The question is at which share of Ni replaced by Pd the volume per atom of ZrNiSn (half-Heusler) reaches 21.7 Å³, within 0.1 Å³. We answer it with PET-OMat-S calculations in UPET. Runs exist for 0, 25, 50, 75 and 100 %. Those are the only settings we can pick from.

Starting at 0 %, the result is 19.3 Å³.

So the opening run was at the edge of the range, and it gave too low a value. There is no room to go further out, which means every remaining candidate is on one side. We take 25 % next and get 19.9 Å³.

The last step helped but didn't get us there, so we push on to 75 %, which gives 21.2 Å³.

A straight line through the last two results hits the target at roughly 94 %. The nearest setting to that is 100 %, which gives 21.7 Å³.

This is close enough to the target of 21.7 Å³, and we can stop.

The table below gathers the runs we just walked through, listed in the order they were done.

<table>
<tr><th>share replaced (%)</th><th>volume per atom (Å³)</th></tr>
<tr><td>0</td><td>19.3</td></tr>
<tr><td>25</td><td>19.9</td></tr>
<tr><td>75</td><td>21.2</td></tr>
<tr><td>100</td><td>21.7</td></tr>
</table>